**EuZn2SeC (P3m1): steering its mean nearest-neighbour distance with the biaxial strain in the (0001) plane**

The task is to find the biaxial strain in the (0001) plane at which EuZn2SeC (P3m1) has a mean nearest-neighbour distance of 2.328 Å, within 0.001 Å. Calculations with PBE, run in VASP, provide the answer. The available runs cover -3, -2, -1 and 0 % and nothing in between.

We start at -3 % and obtain 2.316 Å. It is known that stretching a crystal usually moves its atoms apart. With the current value too low, the search moves to -2 % and obtains 2.322 Å.

Drawing a straight line through the last two points puts the target near -1.0 %. The closest setting we can use is -1 %, and it yields 2.328 Å. This lies close enough to the target to end the search.